Crystals of space group Cmmm: selection by Young's modulus

The task is to find, among 11 crystals of space group Cmmm, one with a Young's modulus of 88 GPa to within 4 GPa. Candidates are calculated one by one with SevenNet-l3i5 in SevenNet. The volume per atom of each candidate is known from earlier calculations and is listed below.

```json
[
  {"candidate": "RbKFe4As4", "volume per atom (Å³)": 20.498},
  {"candidate": "AgMo3", "volume per atom (Å³)": 16.340},
  {"candidate": "TiMo3", "volume per atom (Å³)": 16.008},
  {"candidate": "LuYMgGe2", "volume per atom (Å³)": 21.949},
  {"candidate": "Fe4Co2NiPt", "volume per atom (Å³)": 11.887},
  {"candidate": "NbRuO4", "volume per atom (Å³)": 11.499},
  {"candidate": "VRuO4", "volume per atom (Å³)": 10.705},
  {"candidate": "TaRuO4", "volume per atom (Å³)": 11.419},
  {"candidate": "V3WO8", "volume per atom (Å³)": 11.020},
  {"candidate": "LaNiPt4", "volume per atom (Å³)": 18.188},
  {"candidate": "MgZnF4", "volume per atom (Å³)": 11.768}
]
```

The choice is guided by earlier results for crystals of space group Cmmm, in which a larger volume per atom is mostly accompanied by a lower Young's modulus. Starting with TaRuO4, one obtains 206 GPa. With the result above the target, LuYMgGe2 follows, having a volume per atom of 21.949 Å³, which is larger. Its result is 88 GPa. As the value meets the target of 88 GPa within the tolerance, the search ends with this crystal.